Exercise: setting the density of NaTlO2 (R-3m) by changing the pressure

The goal is to find the pressure that brings the density of NaTlO2 (R-3m) to 8.25 g/cm³, with a tolerance of 0.02 g/cm³. Each run is a PET-OMAD-S calculation in UPET. The available runs cover 0, 1.5, 3 and 4.5 GPa, and no other settings.

Starting at 0 GPa, we obtain 7.96 g/cm³. At this point the result is too low, and pressure raises the density. The search therefore continues with 3 GPa, which yields 8.26 g/cm³.

That meets the target of 8.25 g/cm³ within the tolerance, and the search ends. By interpolation, the setting for exactly 8.25 g/cm³ is about 2.90 GPa.